For Co2Ni2Pt (R-3m), the density of states near the Fermi level depends on the biaxial strain in the (0001) plane. The search seeks a density of states near the Fermi level of 1.227 states/eV per atom, within 0.004 states/eV per atom. The calculations use VASP with PBEsol. Calculations are available only at -0.8, 0, +0.8 and +1.6 %.

The first run, at +0.8 %, gives 1.256 states/eV per atom.
This lies above the target. To find the direction, a run at 0 % follows. It yields 1.227 states/eV per atom.
This is within the tolerance, and the search ended.